Candidates are drawn from 12 crystals of space group I4/mmm, and for each in turn the longitudinal speed of sound is calculated with PBEsol in the unnamed code. The aim is a value of 8.101 km/s, within 0.200 km/s. The candidates and their known mean atomic masses are listed here.

```
candidate   mean atomic mass (u)
TiIr3                     156.13
Co2Ni5Pt                   75.80
Ti4CN3                     30.69
Ta8Pd                     172.67
Ba3Lu2O6                   77.99
Ba2Sb                     132.14
CrRe2MoO12                 44.52
YSc4N5                     33.88
TiH2                       16.63
CrN                        33.00
W3Si4                      94.84
Nb4Sn3                    103.96
```

For crystals of space group I4/mmm, earlier calculations indicate that the longitudinal speed of sound is mostly lower where the mean atomic mass is higher. The selection of candidates follows this trend. Starting with YSc4N5, one obtains 9.208 km/s. With the result above the target, Co2Ni5Pt follows, having a mean atomic mass of 75.80 u, which is higher. Its result is 5.843 km/s. Drawing a straight line through the two latest results gives a mean atomic mass of roughly 47.67 u. CrRe2MoO12, with 44.52 u, is nearest among those remaining and returns 8.195 km/s. This crystal meets the target within the tolerance and is the one sought, found after three runs.